# The electron affinity of films with (001) faces that contain germanium: a search for a set value

We search among 13 films with (001) faces that contain germanium for one with an electron affinity of 3.09 eV. A difference of 0.10 eV is allowed. Each candidate is calculated in turn with PBEsol in the unnamed plane-wave code. Earlier calculations give the band gap of each candidate. The table below lists them.

```
candidate        crystal structure                    film  band gap (eV)
Ti2GeSnO8(001)                Immm                   9.8 Å           1.38
SrGeF6(001)                  Fm-3m                  12.6 Å           5.84
SiGeN2O(001)                  P2_1                   9.6 Å           2.68
SiGe(001)                     C2/c         4.8 Å, H-capped           1.77
Al2Ga2GeO8(001)               C2/m                  22.9 Å           1.50
Ge(001)                       Cmcm        19.8 Å, H-capped           0.18
GeN2(001)                     Pa-3                   9.4 Å           1.07
ZnGeO3(001)                   Pnma                   7.5 Å           1.41
SrCoGe2O6(001)                C2/c                   5.3 Å           0.28
ThGeO4(001)                 I4_1/a                   8.6 Å           3.77
HfGeO4(001)                 I4_1/a                  10.5 Å           3.73
Ge2PbSe3(001)                    –  9 Å, Ge at the surface           0.60
Ge2SnO6(001)                  C2/c                  10.6 Å           1.22
```

The band gap helps us here. In earlier results for films with (001) faces that contain germanium, crystals with a larger band gap mostly had a smaller electron affinity.

1. The first candidate is Ti2GeSnO8(001). Its electron affinity comes out as 5.81 eV.
2. Too high. We need a larger band gap, so we take SrGeF6(001) (5.84 eV). It gives 2.96 eV.
3. The result is too low. A crystal with a smaller band gap should help. We choose ThGeO4(001), at 3.77 eV, and get 3.02 eV.

The result is close enough to 3.09 eV, and the search stops here.